# Search for a specified band gap in crystals of space group Pmn2_1 that contain oxygen

Which of 8 crystals of space group Pmn2_1 that contain oxygen has a band gap of 1.987 eV, within 0.090 eV? We answer this by calculating the band gap of one candidate after another with r2SCAN+rVV10 in VASP 6.6.1. The crystal structures had been relaxed with r2SCAN before these calculations.

Below, each candidate is listed with its known mean atomic mass.

```
candidate  mean atomic mass (u)
GaHO2                     25.68
NbMoO4                    42.14
FeHO2                     22.21
CrHO2                     21.25
TiNbO4                    34.13
NbWO4                     56.79
TaNbO4                    56.31
MgZnO2                    30.42
```

Earlier results for crystals of space group Pmn2_1 that contain oxygen show that those with a higher mean atomic mass mostly have a smaller band gap. This guides the choice of candidates. The first candidate is NbWO4, with a calculated band gap of 0.000 eV. The value is too low. We therefore turn to TiNbO4, whose mean atomic mass is lower at 34.13 u, and obtain 0.000 eV. Since the result falls short of the target, the next candidate has a lower mean atomic mass. This is CrHO2 (21.25 u), which gives 2.013 eV. With a result matching 1.987 eV, this crystal is the one sought, identified after three runs.